**The strain along [0001] under uniaxial stress at which ScInN2 (R-3m) reaches a target density**

Using PBEsol in VASP, we look for the strain along [0001] under uniaxial stress at which the density of ScInN2 (R-3m) comes to 6.71 g/cm³, with a tolerance of 0.01 g/cm³. Our runs are limited to the settings -4.5, -3, -1.5 and 0 %.

At 0 %, our first run yields 6.56 g/cm³. So far the result is too low. We know that stretching a crystal usually lowers its density. This points to -1.5 %, which yields 6.62 g/cm³.

The last change helps but falls short, so the next run goes further, to -3 %. It yields 6.67 g/cm³. Drawing a straight line through the last two results, we place the target at about -4.2 %. At -4.5 %, the nearest setting we can use, the result is 6.73 g/cm³. The search ends here without a setting that works. Between -4.5 % and -3 % the result crosses 6.71 g/cm³, but both values fall outside the tolerance. Of the two, -4.5 % comes closest with 6.73 g/cm³. A straight line between them hits the target at roughly -4.0 %.